At which pressure does the band gap of ScAlBi2O6 (P4/mmm) come to 2.890 eV, within 0.009 eV? Calculations with GLLB-SC in GPAW 26.7.0 are used to answer this. The crystal structures had been relaxed with PBE before these calculations. Runs are possible at 0, 2, 4 and 6 GPa only, so the answer has to be one of these settings.

A first run is made at 0 GPa and gives 2.829 eV.

A value below the target came from the very first run, which used an extreme setting. Only the settings on the opposite side are left, and 4 GPa is tried next, giving 2.953 eV.

According to a straight line through the two latest runs, the target should be met near 2.0 GPa. The nearest setting, 2 GPa, gives 2.891 eV.

With this value inside the tolerance, the search stops after three runs.